The question here is at which strain along [1-100] under uniaxial stress the density of NaLuS2 (R-3m) reaches 5.127 g/cm³, within 0.006 g/cm³. We answer it with PET-MAD-S 1.6+D3(BJ) calculations in UPET. We can run the calculation at 0, +1.5, +3 and +4.5 %, and at no other setting.

At 0 %, the first calculation gives 5.168 g/cm³. The result so far is too high, and stretching a crystal usually lowers its density. On that basis the search continues with +3 %, which returns 5.083 g/cm³. A linear estimate from the last two runs puts the target near +1.4 %. We run at +1.5 %, the closest setting available, and get 5.125 g/cm³. The result lies within the tolerance, which completes the search after three runs.